## Picking a crystal by its minimum optical phonon frequency from crystals of space group R-3m

The task is to find, among 9 crystals of space group R-3m, a crystal whose minimum optical phonon frequency is 80.65 cm⁻¹ within 3.00 cm⁻¹. I run MACE-MPA-0 in MACE for one candidate after another.

For each candidate, the bulk modulus is known from earlier work, and I collect the values in the following table.

| candidate | bulk modulus (GPa) |
|---|---|
| Pb7Se5S2 | 45 |
| CsLi6BiO6 | 86 |
| Y2ScAlN4 | 186 |
| Sn2SO3 | 64 |
| MnNiS2 | 81 |
| Li2NbFe3O8 | 110 |
| Cd7Se5S2 | 61 |
| Ta2Al3Co | 179 |
| In4CoAu | 70 |

Earlier results for crystals of space group R-3m show that those with a higher bulk modulus mostly have a higher minimum optical phonon frequency. I use this to choose the next candidate. For Ta2Al3Co, the first candidate, I get a minimum optical phonon frequency of 95.55 cm⁻¹. Too high. The next candidate should have a lower bulk modulus, so I pick CsLi6BiO6 (86 GPa), which gives 80.39 cm⁻¹. So this crystal is the one I wanted, and I stop here.